# Setting the biaxial strain in the (010) plane to match a wanted volume per atom for Zn2Pb4Te5Se (Pm)

We want to find the biaxial strain in the (010) plane at which Zn2Pb4Te5Se (Pm) has a volume per atom of 32.9 Å³, give or take 0.1 Å³. The runs use PET-MAD-S 1.6 in UPET. Only the following settings are available for runs: -2.4, -1.6, -0.8 and 0 %.

At -0.8 %, the first calculation comes out at 33.2 Å³.

Running -1.6 % next gives 32.9 Å³. This setting was chosen because the value was too high and stretching a crystal usually gives it more volume.

That is close enough to 32.9 Å³, and the search ends after two runs.